### Screening crystals of space group Imm2 for a target band gap

Task: among 14 crystals of space group Imm2, find one with a band gap of 0.97 eV, within 0.10 eV. Method: PBE0. Program: VASP 6.6.1. One candidate per run. These calculations start from structures relaxed with another method, PBE.

The mean atomic mass is already known for each candidate:

```
candidate     mean atomic mass (u)
Zr2HfNi3Sn3                  99.24
AlGa2Sb3                     88.62
Sc2GeTe2Se2                  82.24
BaSrTi2O6                    41.67
HfTi3O8                      37.51
AlGa4SbAs4                   72.73
KNaLa2Ti4O12                 36.17
Ga5Sb2As3                    81.69
LiTiFeO4                     24.95
In5AsP4                      77.29
YScInN3                      48.45
AlIn4Sb5                    109.51
Al3In2Sb4As                  87.25
BaTiSnPbO6                   60.71
```

Among crystals of space group Imm2, a higher mean atomic mass mostly goes with a smaller band gap, according to earlier results. We use this to choose the next candidate.

First candidate: Sc2GeTe2Se2. Its band gap comes out at 1.75 eV. Above the target. Next candidate: Zr2HfNi3Sn3, with a higher mean atomic mass of 99.24 u. Result: 1.26 eV. A linear estimate places the target near a mean atomic mass of 109.30 u. The next candidate is AlIn4Sb5 (109.51 u), the closest of those remaining, with a result of 0.92 eV. The result is within the tolerance. This crystal is the answer. The search took three runs.